Here we want to know what biaxial strain in the (100) plane brings the band gap of Ge2N2O (Cmc2_1) to 2.507 eV, within a tolerance of 0.009 eV. Each step is a calculation with PBE using VASP 6.6.1. Before you choose, check which settings are available. The calculations exist only for -2.4, -1.2, 0, +1.2 and +2.4 %.

To begin, a run at +2.4 % yields 2.225 eV. The first run already used a setting at the end of the range, and its value came out too low. That leaves only the settings on one side of it, so the next run uses +1.2 %. It gives 2.355 eV. From the last two runs, a linear estimate puts the target at roughly -0.2 %. We take 0 %, the nearest available setting, and obtain 2.446 eV. A straight line through the last two runs reaches the target at about -0.8 %. The nearest available setting is -1.2 %, which gives 2.502 eV. The run at -1.2 % gives 2.502 eV, close enough to 2.507 eV. We can stop here after four runs.